**Screening nitrogen-doped crystals for a wanted substitution energy**

The task is to find, among 14 nitrogen-doped crystals, a crystal with a substitution energy of 5.458 eV, to within 0.300 eV, calculating one candidate at a time with PBEsol in the unnamed code. Here is the change in volume per atom for each candidate, taken from earlier calculations:

```
candidate	crystal structure	defect	change in volume (%)
Cd3SeS2	P-3m1	N-doped, cell of 24 atoms	-2.518
HfTi3O8	Cm	N-doped, cell of 36 atoms	0.594
Cu2GeSe2S	Cmc2_1	N-doped, cell of 36 atoms	-3.049
Sr2RuO4	I4/mmm	N-doped, cell of 35 atoms	0.378
MnB2	P6/mmm	N-doped, cell of 24 atoms	0.710
MgVO3	Cmcm	N-doped, cell of 40 atoms	0.014
Ta4NbC4	I4/m	N-doped, cell of 36 atoms	-0.329
La2O3	C2/m	N-doped, −4.5% biaxial strain in the (11-20) plane, cell of 25 atoms	0.727
Mo2C	P-31m	N-doped, cell of 27 atoms	-0.320
Ba2NaTa3O9	P-3m1	N-doped, cell of 30 atoms	0.297
SnTe	rock salt	N-doped, cell of 32 atoms	-1.451
TaAlO4	C2/m	N-doped, cell of 36 atoms	0.552
ThO2	I4/mmm	N-doped, −2% biaxial strain in the (001) plane, cell of 24 atoms	0.416
SrRuTeO6	P312	N-doped, cell of 27 atoms	0.727
```

What guides the choice is a trend in earlier results for nitrogen-doped crystals: where the change in volume per atom is larger, the substitution energy is mostly higher too. Beginning with N-doped SnTe, we get a substitution energy of 2.279 eV. Since that is too low, N-doped Sr2RuO4, with a larger change in volume per atom of 0.378 %, is next. Result: 4.024 eV. The value is too low. The next choice is therefore N-doped La2O3, which has a larger change in volume per atom of 0.727 %, and its result is 5.370 eV. So the search stops here, since this crystal is the one we were after, found after three runs.